Among 15 crystals of space group P2_1/c, one is sought whose density equals 1.578 g/cm³, to within 0.300 g/cm³. Candidates are calculated one after another with PET-OMat-S+D3(BJ), using UPET.

For all candidates, the mean atomic mass is available beforehand and appears in the table that follows.

| candidate | mean atomic mass (u) |
|---|---|
| CsInTe3 | 126.1 |
| InH3O3 | 23.7 |
| ZrHfO4 | 55.6 |
| CsInS3 | 68.8 |
| H3CBr | 19.0 |
| Ag2Te | 114.4 |
| AsPS3 | 40.4 |
| VTeO4 | 40.4 |
| H3SeC4 | 16.3 |
| RhSb2 | 115.5 |
| SrSiN2 | 35.9 |
| SnSiO4 | 35.1 |
| InAgBr4 | 90.4 |
| H3C8NOF2 | 11.1 |
| InTeI | 123.1 |

Prior results for crystals of space group P2_1/c suggest that the density is mostly higher where the mean atomic mass is higher, and the search makes use of this relation. The first candidate is SnSiO4, and its density comes out at 5.864 g/cm³. Since the value exceeds the target, the search turns to a crystal with a lower mean atomic mass, namely H3SeC4 (16.3 u). The result is 2.268 g/cm³. Joining the last two results by a straight line indicates a mean atomic mass of roughly 12.7 u for the target. The nearest remaining candidate is H3C8NOF2 (11.1 u), which gives 1.770 g/cm³. This crystal is therefore the one sought, and the search concludes.